### Locating the biaxial strain in the (10-10) plane at which VIr6Re (P-6m2) reaches a target density

This section determines the biaxial strain in the (10-10) plane that gives VIr6Re (P-6m2) a density of 19.771 g/cm³, within 0.040 g/cm³, from PET-OMat-S calculations in UPET. The available settings are limited to -1.5, -0.75, 0, +0.75 and +1.5 %.

At +0.75 %, the first calculation yields 19.999 g/cm³. We know that stretching a crystal usually lowers its density. As the present value is too high, the search continues with +1.5 % and obtains 19.792 g/cm³. The result meets the target of 19.771 g/cm³ within the tolerance, so the search stops after two runs.